The strain along [11-20] under uniaxial stress required for a chosen effective hole mass in W3MoSe6S2 (P3m1)

At which strain along [11-20] under uniaxial stress does the effective hole mass of W3MoSe6S2 (P3m1) come to 0.73 mₑ, to within 0.01 mₑ? We answer this question with GFN1-xTB calculations in tblite 0.8.0. Calculations are available only at the following settings: -2.4, -1.2, 0, +1.2 and +2.4 %.

At 0 %, the initial run gives 0.79 mₑ. The value exceeds the target, but one run does not tell us which way to proceed. We therefore try +1.2 %, which gives 0.76 mₑ. A straight line through the last two runs reaches the target at about +2.4 %. The nearest available setting is +2.4 %, which gives 0.73 mₑ. This agrees with the target within the tolerance, and the search concludes.

The following table gathers the runs just described, arranged in the order in which they were performed.

| strain (%) | hole mass (mₑ) |
|---|---|
| 0 | 0.79 |
| 1.2 | 0.76 |
| 2.4 | 0.73 |